The question is at which biaxial strain in the (100) plane the effective hole mass of Al8Te2Se3S3 (Cm) reaches 0.369 mₑ, within 0.003 mₑ. We answer it with rev-vdW-DF2 calculations in VASP. Any run has to use one of -2.25, -1.5, -0.75 and 0 %. Settings in between are not available.

The first calculation is at -0.75 %, and it gives 0.379 mₑ.

This is above the target, and one run is not enough to know which way to move. At 0 % the result is 0.646 mₑ.

That step went the wrong way, so we try -2.25 %, on the other side. It gives 0.355 mₑ.

The target lies between the results at -2.25 % and -0.75 %, so we try -1.5 % in between. It gives 0.364 mₑ.

Between -1.5 % and -0.75 %, which are neighbours, the result passes through 0.369 mₑ. Still, neither run is within the tolerance. We report -1.5 % as the closest, at 0.364 mₑ. A straight line between the two points gives about -1.25 % for the target.

For reference, the table collects all runs from above in the order they were carried out.

```
strain (%)  hole mass (mₑ)
-0.75                0.379
0                    0.646
-2.25                0.355
-1.5                 0.364
```